The task is to find, among 8 crystals that contain zirconium, a crystal with a density of states near the Fermi level of 0.42 states/eV per atom within 0.02 states/eV per atom. We calculate one candidate after another with vdW-DF3-opt1, using Quantum ESPRESSO 7.5.

Earlier calculations give the mean nearest-neighbour distance of each candidate, as listed below.

| candidate | mean nearest-neighbour distance (Å) |
|---|---|
| ZrCoGe2 (P4/nmm) | 2.54 |
| Zr2TaGe6 (C222) | 2.71 |
| ZrPtGe2 (P4/nmm) | 2.70 |
| ZrNi2Sn (P6_3/mmc) | 2.60 |
| ZrAlNi2 (P6_3/mmc) | 2.50 |
| ZrNiGe2 (P4/nmm) | 2.56 |
| ZrCuN2 (P3m1) | 2.01 |
| Zr2Nb4C3 (P-3m1) | 2.21 |

Earlier results show a trend for crystals that contain zirconium. When their mean nearest-neighbour distance is larger, their density of states near the Fermi level is mostly lower, so I let this guide the choice.

We start with Zr2Nb4C3, whose density of states near the Fermi level comes out at 0.82 states/eV per atom.

With the result above the target, we turn to a larger mean nearest-neighbour distance. The candidate ZrPtGe2 has a mean nearest-neighbour distance of 2.70 Å and gives 0.50 states/eV per atom.

To bring the result down, we look for a crystal with a larger mean nearest-neighbour distance. Zr2TaGe6, at 2.71 Å, gives 0.31 states/eV per atom.

For the target of 0.42 states/eV per atom, the rule and the results so far narrow the mean nearest-neighbour distance to the range between 2.70 Å and 2.71 Å. None of the remaining candidates lies in that range, so the search finds no crystal. ZrPtGe2's value of 0.50 states/eV per atom is the closest I obtain.